This section shows how the biaxial strain in the (0001) plane needed for a minimum direct gap of 2.63 eV in GaAlN2 (P3m1) can be found by calculation. We accept a deviation of 0.01 eV and use PBEsol in VASP. The available settings are limited to 0, +0.8, +1.6 and +2.4 %, and the answer must be sought among these.

We begin at +0.8 % and obtain 2.70 eV.

The result exceeds the target. With only one point, the right direction is unknown, so a second calculation follows at +1.6 %. It gives 2.63 eV. With this result the target is met within the tolerance. In total the search required two runs.